In this example, the question is which of 14 crystals that contain oxygen has a minimum direct gap of 3.04 eV, within 0.10 eV. We calculate the minimum direct gap for one candidate at a time, using PBEsol+D3 in SIESTA. Earlier calculations give the mean nearest-neighbour distance of each candidate, listed in the table below.

| candidate | structure | mean nearest-neighbour distance (Å) |
|---|---|---|
| Ba4As2O | I4/mmm | 2.8674 |
| AlBiO3 | cubic perovskite | 2.0325 |
| SrCaO4 | I422 | 1.8379 |
| Mg2Zn3O5 | R3m | 1.9659 |
| SrSiO3 | cubic perovskite | 1.9767 |
| SnO2 | P6_422 | 1.9631 |
| Rb4KNaAu2O2 | P4/mmm | 2.7279 |
| Ge2CO6 | C222 | 1.5558 |
| Al2O3 | R3m | 1.8630 |
| AlGaO3 | R-3 | 1.8823 |
| KAlO2 | Fd-3m | 2.1301 |
| K2Li2I2O | I4/mmm | 2.2986 |
| SrMgO4 | I422 | 1.8099 |
| ZnIn2SnO6 | R3 | 2.0625 |

Since earlier results for crystals that contain oxygen show that a larger mean nearest-neighbour distance mostly comes with a smaller minimum direct gap, the mean nearest-neighbour distance gives us a hint about where to look.

Starting with SnO2, the calculation yields 1.68 eV. This is too low, so a crystal with a smaller mean nearest-neighbour distance is taken next: SrMgO4, with 1.8099 Å. It gives 2.69 eV. Because the result is too low, we choose Ge2CO6, whose mean nearest-neighbour distance of 1.5558 Å is smaller. Its result is 3.03 eV. This is the crystal we were looking for, so the search is finished.